# A screen of crystals that contain vanadium for a chosen density

The target is a density of 3.569 g/cm³, within 0.200 g/cm³, and the candidates are 13 crystals that contain vanadium. Calculations with PBEsol in VASP are run for one candidate after another.

The search is guided by the mean atomic mass, which is known for each candidate and listed here.

```
candidate,structure,mean atomic mass (u)
LiVH4,I4_1md,10
VGaCu4O8,I-4m2,36
ZrTaV4,F-43m,79
VIrSi2,Pmc2_1,75
NbV3C2N2,Pmm2,37
LiV2O5,Pmmn,24
VInO4,Cmmm,38
VWO5,Amm2,45
Ta2VMoC4,R-3m,70
VW3Si6Ge2,Cm,76
Ba2VAsN4,P4mm,57
VAgO3,R-3,41
YVO4,I4_1/a,34
```

Earlier results for crystals that contain vanadium show that those with a higher mean atomic mass mostly have a higher density. The next candidate is chosen with this in mind.

The first calculation is for ZrTaV4. Its density comes out as 8.644 g/cm³. Since the value is too high, a candidate with a lower mean atomic mass is chosen next. This is VGaCu4O8, whose mean atomic mass is 36 u, and its result is 5.498 g/cm³. The last two results, joined by a straight line, meet the target at a mean atomic mass of about 10 u. Of the remaining crystals, LiVH4 (10 u) is closest. It gives 2.179 g/cm³. From the last two points, a straight line predicts a mean atomic mass of roughly 21 u. The nearest remaining crystal is LiV2O5, with 24 u. It yields 3.431 g/cm³. With this result inside the tolerance, the crystal is identified, and the workflow stops after four runs.